We determine, through calculations with PBE in VASP, the biaxial strain in the (010) plane at which the volume per atom of CsCdI2Cl (Pmmm) equals 39.2 Å³ within 0.1 Å³. Runs were possible at -1, -0.5, 0, +0.5 and +1 % and at no other settings, which limits the question to these points.

At −0.5 %, the initial run gives 38.9 Å³.

The value so far was too low. Because stretching a crystal usually gives it more volume, the next run used 0 %, which gave 39.2 Å³. That is close enough to the target of 39.2 Å³, and the search is complete after two runs.